The task is to find the pressure at which Na3In (I4/mmm) has a mean nearest-neighbour distance of 3.30 Å, within 0.01 Å, using PBEsol calculations in GPAW. Runs are possible at 0, 2, 4 and 6 GPa, and at no other settings.

Starting at 0 GPa, the calculation gives 3.41 Å. The result so far is too high, and physics points the way: pressure usually brings the atoms closer together. Moving accordingly to 4 GPa gives 3.21 Å.

Drawing a straight line through the last two results points to roughly 2.2 GPa. The closest setting on offer, 2 GPa, yields 3.29 Å. At 2 GPa, with 3.29 Å, the target of 3.30 Å is reached within the tolerance.